I wanted to find, among 12 crystals of space group P3m1, one with a maximum zone-centre phonon frequency without LO shift of 210 cm⁻¹ give or take 40 cm⁻¹. Each candidate was calculated in turn with PBEsol in VASP. Here are the candidates with their known mean atomic mass:

```
candidate	mean atomic mass (u)
CsTiTlH6	43
SrMg2CO	33
BaTiO3	47
HgZnTe2	130
Sc3GaAs4	63
Cd2PbSeS2	96
GaCuSeO	57
MgCd2AsP	71
ZrHgCO	80
SrAlGeH	47
GaB2SbP2	46
MgZnCdS3	50
```

Among crystals of space group P3m1, a higher mean atomic mass has mostly gone with a lower maximum zone-centre phonon frequency without LO shift in earlier results. I relied on that when picking candidates.

The first run, on Sc3GaAs4, gives 275 cm⁻¹. With the value too high, the next candidate is MgCd2AsP, with a higher mean atomic mass (71 u). It yields 219 cm⁻¹. So this is the crystal I was looking for.